We seek a crystal among 13 crystals of space group C2 with a mean nearest-neighbour distance of 1.6312 Å, within 0.0400 Å. The mean nearest-neighbour distance is computed for one candidate at a time. The calculations use PBE+D3(BJ) in CP2K 2026.2.

Below, each candidate appears with its known mean atomic mass.

```
candidate,mean atomic mass (u)
AlPTe2S2,63
Ga2In4As5P,84
GeSnSe2S2,69
SiGeO4,27
K2SnPbO3,65
Bi4S3O3,98
SiO2,20
AlB5As3N3,29
AlB5Sb3N3,41
SnSiO4,35
Ga2In4As5N,82
GaB5Sb3N3,44
InTlTe5,137
```

For crystals of space group C2, mean atomic masses and mean nearest-neighbour distances mostly rise together in earlier results. So a higher mean atomic mass points to a larger mean nearest-neighbour distance. The choice follows this rule.

Ga2In4As5N is calculated first. Its mean nearest-neighbour distance is 2.3869 Å. The value is too high. We choose SiGeO4, whose mean atomic mass is lower, at 27 u. It returns 1.6861 Å. A straight line through the last two results puts the target at a mean atomic mass of about 23 u. Among those left, SiO2 comes nearest, at 20 u. It gives 1.6232 Å. This crystal fits. The search is complete after three runs.